The aim was to find which of 9 crystals that contain indium had an elastic constant C11 of 40 GPa, within 8 GPa. The elastic constant C11 was calculated with MACE-MPA-0 in MACE, one candidate at a time. The following table gives the mean nearest-neighbour distance of the candidates, as found in earlier calculations.

| candidate | structure | mean nearest-neighbour distance (Å) |
|---|---|---|
| Y2AlInO6 | R3 | 2.041 |
| AlInBi2 | R-3m | 3.016 |
| InAgSe2 | P3m1 | 2.617 |
| Ga2InSb3 | R3 | 2.710 |
| YInO3 | R3c | 2.182 |
| GaIn2SbAs2 | I-4m2 | 2.645 |
| Ga3In2Sb5 | R3m | 2.731 |
| NaIn2 | I4/mmm | 3.316 |
| Ga4InAs5 | R3m | 2.501 |

In earlier results for crystals that contain indium, those with a larger mean nearest-neighbour distance had mostly shown a lower elastic constant C11. The candidates were selected on this basis.

The first candidate was Ga3In2Sb5, with an elastic constant C11 of 79 GPa. The result exceeded the target, and AlInBi2, whose mean nearest-neighbour distance was 3.016 Å, was chosen for its larger mean nearest-neighbour distance. It gave 59 GPa. The linear estimate from the last two results pointed to a mean nearest-neighbour distance of about 3.287 Å, and NaIn2, whose mean nearest-neighbour distance was 3.316 Å, came closest of the remaining crystals. It gave 36 GPa. With this result, the crystal that had been sought was found after three runs.